### Finding the biaxial strain in the (001) plane that gives Si3N4 (I-43d) a chosen minimum direct gap

For Si3N4 (I-43d), we look for the biaxial strain in the (001) plane at which the minimum direct gap comes to 3.99 eV, within 0.01 eV. Each run is a calculation with AM05 in ABINIT 10.8.3. The crystal structures were relaxed beforehand with PBE, a different method from the one used for these values. Calculations are available only at the following settings: 0, +1, +2 and +3 %.

The search begins at 0 %, where the result is 4.13 eV. Since the first run already sat at one end of the range of settings and its value was too high, the remaining candidates all lie on one side of it. Of these, +1 % comes next, and it gives 4.07 eV. Taking the last two runs and joining them with a straight line, we expect the target at roughly +2.3 %. The closest available setting, +2 %, gives 3.99 eV. So the answer is +2 %, where the value is 3.99 eV. The search needed three runs.